Calculations with PET-MAD-S 1.6 in UPET 0.3.1 are used to determine the share of Ga replaced by B at which GaP (zinc blende) has a mean nearest-neighbour distance of 2.16 Å, within 0.02 Å. Runs can be carried out at 0, 25, 50, 75 and 100 %, and at no other settings.

Starting at 50 %, the calculation returns 2.11 Å. Too low a value after one run leaves the direction open, so 0 % is tried next and gives 2.36 Å. The runs at 0 % and 50 % fall on either side of the target. A run at 25 %, between them, gives 2.16 Å. That value is acceptable, and the search is complete.